**Which of the crystals of four elements has the wanted Young's modulus**

Question: which of 11 crystals of four elements has a Young's modulus of 100.7 GPa, within 10.0 GPa? We calculate the Young's modulus with PET-OMat-S in UPET 0.3.1, one candidate at a time.

Earlier calculations give the mean nearest-neighbour distance for each candidate, as follows.

```
candidate	structure	mean nearest-neighbour distance (Å)
Al3Ga3SbP5	P3m1	2.41
ZrHf2MoC4	C2/m	2.26
Sn2Pb2TeS3	Pmmm	2.99
Pd4Pt2SiGe2	Pm	2.51
Ge2BiSb3Te8	Cm	2.92
NiPdSiGe	Pmn2_1	2.41
ZrTaNbGa9	Cm	2.71
Y2Au2GeSn	P3m1	2.83
CuAgPdSn	P2_1	2.75
Sc4Al3InN8	C2/m	2.13
NbWAs2P2	Cm	2.54
```

The choice is guided by earlier results for crystals of four elements, in which a larger mean nearest-neighbour distance mostly meant a lower Young's modulus.

The first crystal calculated is NiPdSiGe. Result: 133.1 GPa. The result is above the target, so we move to a larger mean nearest-neighbour distance. Pd4Pt2SiGe2 has 2.51 Å and gives 113.7 GPa. Linear estimate from the last two results: a mean nearest-neighbour distance of about 2.58 Å. The closest remaining candidate is NbWAs2P2 (2.54 Å). Result: 219.4 GPa. NbWAs2P2 moves us away from the target instead of toward it. The mean nearest-neighbour distance alone does not settle it. We go on searching. Since that is too high, we pick a crystal with a larger mean nearest-neighbour distance, namely Y2Au2GeSn at 2.83 Å. It gives 106.3 GPa. That fits, so the search stops with this crystal after four runs.